# Screening crystals of space group Imm2 that contain sulfur by band gap

Using PBE in FLEUR, we go through 10 crystals of space group Imm2 that contain sulfur one at a time, looking for a band gap of 0.56 eV within 0.06 eV. The crystal structures had been relaxed beforehand, using PBEsol. Here are the candidates with their known mean atomic mass:

| candidate | mean atomic mass (u) |
|---|---|
| ZnHg2Te2S | 125.64 |
| ZrHfSi2SeS | 72.82 |
| ZnCd2SeS2 | 72.22 |
| CdHg2Te2S | 133.47 |
| Cd2HgS3 | 86.93 |
| MgHg2Te2S | 118.79 |
| Nb2P2SeS | 59.80 |
| ZnCdHgS3 | 79.09 |
| Zn3Se2S | 64.36 |
| Mg3Se2S | 43.82 |

For crystals of space group Imm2 that contain sulfur, earlier results suggest a simple rule: a higher mean atomic mass mostly means a smaller band gap. We follow it here.

The first candidate is Mg3Se2S, and its band gap comes out as 2.76 eV. Above the target, so we choose ZnHg2Te2S, whose mean atomic mass of 125.64 u is higher, and obtain 0.00 eV. A linear estimate from the last two results points to a mean atomic mass of roughly 109.04 u. The closest remaining candidate is MgHg2Te2S, at 118.79 u, which gives 0.00 eV. Since the result is below the target, we pick Cd2HgS3, with a lower mean atomic mass of 86.93 u. Result: 0.58 eV. Close enough to 0.56 eV. This crystal is the one we were after.